We wanted to find the pressure at which the change in volume per atom of TiSiSn2O8 (P3m1) came to -0.88 %, within 0.10 %, and answered this with PET-MAD-S 1.6+D3(BJ) calculations in UPET 0.3.1. Calculations were limited to the settings 1, 2, 3 and 4 GPa.

The first run, at 4 GPa, gave -3.46 %. With the first run at the end of the available range and its result too low, every remaining candidate lay on one side. We took 3 GPa next and obtained -2.65 %. Drawing a straight line through the last two results, we estimated the target at about 0.8 GPa. We ran at 1 GPa, the nearest available setting, and obtained -0.93 %. The value was within the tolerance of the target, which ended the search.